We determine the pressure at which the volume per atom of Ag (fcc) reaches 16.26 Å³ to within 0.06 Å³, using EAM calculations performed with LAMMPS. The set of settings at which runs were possible comprises 0, 2.5, 5 and 7.5 GPa and no others.

We begin at 0 GPa, which gives 17.10 Å³.

The current value is too high. As pressure lowers the volume per atom, the appropriate next setting is 2.5 GPa, for which the calculation returned 16.72 Å³.

A linear estimate based on the last two runs places the target near 5.5 GPa. The closest available setting is 5 GPa, which yields 16.38 Å³.

The last step went in the right direction but not far enough, so the next run is made further on, at 7.5 GPa. It gives 16.07 Å³.

No available setting meets the target of 16.26 Å³ within the tolerance. The adjacent settings 5 GPa and 7.5 GPa bracket it, and the nearer result is that of 5 GPa, namely 16.38 Å³. A straight line between the two results would reach the target near 6.0 GPa.